The task is to find, among 14 crystals that contain yttrium, a crystal whose density is 4.39 g/cm³ within 0.07 g/cm³. We use r2SCAN in VASP and calculate one candidate after the other. Before starting, here is the mean atomic mass of every candidate:

| candidate | mean atomic mass (u) |
|---|---|
| Y3Sc2InN6 (P-3m1) | 46 |
| YScN2 (P-3m1) | 40 |
| LaYO3 (Pnma) | 55 |
| LuYAl4C4 (P4/m) | 42 |
| Y2GaN3 (I4/mmm) | 48 |
| YSc2Al3N6 (P2/m) | 29 |
| YNbCoAu (Amm2) | 109 |
| Y2Ge2O7 (C2/c) | 40 |
| Y2AlInN4 (P-4m2) | 47 |
| LaYSc2O6 (Cm) | 41 |
| LuY2ScO6 (I-42m) | 49 |
| YTi2S4I (P4/mmm) | 55 |
| YSc4AlN6 (P2/m) | 32 |
| YSc3Al2O9 (P3m1) | 28 |

We pick candidates with one trend in mind. In earlier results for crystals that contain yttrium, a higher mean atomic mass mostly came with a higher density.

We start with LuY2ScO6. Its density is 5.83 g/cm³. The result is above the target. We therefore pick a crystal with a lower mean atomic mass, YSc2Al3N6 (29 u), and get 4.34 g/cm³. We are within the tolerance now, so the search stops here with this crystal after two runs.